The task is to find which of 10 crystals of space group R3m that contain oxygen has an elastic constant C44 of 21.38 GPa, within 3.00 GPa. The elastic constant C44 is calculated for one candidate at a time with SevenNet-0 in SevenNet. Earlier calculations provide the formation energy for the candidates as follows.

| candidate | formation energy (eV/atom) |
|---|---|
| YAlO3 | -3.228 |
| ScInCdO4 | -2.102 |
| MgZn4O5 | -1.703 |
| Mg2Cu2CO | -0.077 |
| LiZn5O3F5 | -1.965 |
| Zn2In2CdO6 | -1.395 |
| Zn2Ga2CdO6 | -1.515 |
| AlGaO3 | -2.422 |
| CaZrO2F2 | -3.494 |
| Zn2Al2CdO6 | -1.987 |

Earlier results for crystals of space group R3m that contain oxygen show that those with a higher formation energy mostly have a lower elastic constant C44. The search uses this to choose the next candidate.

1. The first run, for ScInCdO4, yields an elastic constant C44 of 26.25 GPa.
2. To lower the result, the search moves to a higher formation energy, choosing LiZn5O3F5 (-1.965 eV/atom). Its result is 23.09 GPa.

That is within the tolerance, which ends the search with this crystal.